# Selecting among crystals of space group P3m1 by their elastic constants C11

Among 12 crystals of space group P3m1, I look for an elastic constant C11 of 95 GPa within 6 GPa. Each candidate is calculated in turn with SevenNet-0 in SevenNet.

From earlier calculations, I have the following values of volume per atom for the candidates.

\begin{tabular}{lr}
\hline
candidate & volume per atom (Å³) \\
\hline
Ti2Si3C5 & 11.44 \\
Al3NiRhIr & 13.29 \\
Y3AlIn2N6 & 16.49 \\
Al2Cu2Au3Sn2 & 18.84 \\
Al6SbN5 & 13.06 \\
In2CuAg & 20.61 \\
ScInO3 & 12.32 \\
MgCo7O8 & 12.24 \\
FeCo4Ni & 10.88 \\
Zr3Ni2PdSi3 & 17.76 \\
MgZn5Se3S3 & 22.39 \\
ZrSi5Ge3C3 & 16.35 \\
\hline
\end{tabular}

For crystals of space group P3m1, earlier results indicate that the elastic constant C11 is mostly lower where the volume per atom is larger. This guides my choice. In2CuAg is calculated first and gives 52 GPa. Since the value is too low, the next candidate should have a smaller volume per atom. I take Al2Cu2Au3Sn2 (18.84 Å³), which yields 99 GPa. I therefore take this crystal as the one I was looking for, since its result meets the target within the tolerance. In total I made two runs.